Here the task is to find which biaxial strain in the (001) plane gives MnFe2 (Cmmm) a volume per atom of 11.97 Å³, within 0.01 Å³, and MEAM calculations in LAMMPS do the work. Now, runs can be done at 0, +0.5, +1 and +1.5 %, but not at any other setting.

The first run is at +1 %, and it comes out at 12.05 Å³.

What we have so far is too high. Physics helps here: stretching a crystal usually gives it more volume. Following that, the next setting is +0.5 %, and it gives 11.97 Å³. This lands close enough to 11.97 Å³, so we are done after two runs.